Crystals of space group R3 that contain antimony: selection by transverse speed of sound

Goal: among 9 crystals of space group R3 that contain antimony, find one with a transverse speed of sound of 1.857 km/s, within 0.030 km/s. Transverse speed of sound is calculated one candidate at a time with MACE-MPA-0 in MACE 0.3.16.

Mean nearest-neighbour distance of the candidates, from earlier calculations:

<table>
<tr><th>candidate</th><th>mean nearest-neighbour distance (Å)</th></tr>
<tr><td>GaIn6Sb7</td><td>2.7982</td></tr>
<tr><td>NiSbO3</td><td>2.0564</td></tr>
<tr><td>Li2TaSbO6</td><td>1.9885</td></tr>
<tr><td>Cr2AlSbSe6</td><td>2.5810</td></tr>
<tr><td>LiSn2SbO6</td><td>2.0923</td></tr>
<tr><td>LiTiSnSbO6</td><td>2.0386</td></tr>
<tr><td>LaRu2SbO6</td><td>2.1117</td></tr>
<tr><td>RhIr3Sb4Se4</td><td>2.5824</td></tr>
<tr><td>Na2NbSbO6</td><td>2.0587</td></tr>
</table>

The choice follows a trend seen before in crystals of space group R3 that contain antimony. A larger mean nearest-neighbour distance there mostly means a lower transverse speed of sound.

Na2NbSbO6 is run first and gives 2.799 km/s.

Result too high. Next candidate Cr2AlSbSe6, mean nearest-neighbour distance 2.5810 Å, larger than before. Result 2.196 km/s.

This is too high, so a crystal with a larger mean nearest-neighbour distance comes next: GaIn6Sb7, whose mean nearest-neighbour distance is 2.7982 Å. It gives 1.851 km/s.

Match found after three runs: this is the crystal that was sought.